**How strain along [0001] under uniaxial stress controls the volume per atom of LaYS3 (P3m1)**

At what strain along [0001] under uniaxial stress does the volume per atom of LaYS3 (P3m1) reach 25.494 Å³, within 0.020 Å³? Calculations with PBE in VASP answer this. Each run must use one of the listed settings. These are 0, +1.2, +2.4 and +3.6 %.

First try: 0 %. This gives 25.152 Å³. Our value is too low. Because stretching a crystal usually gives it more volume, the search moves toward +1.2 %. That run gives 25.267 Å³. Draw a straight line through the last two results. It hits the target at about +3.6 %. We run the nearest setting, +3.6 %, and get 25.494 Å³. It meets the tolerance. In total the search took three runs.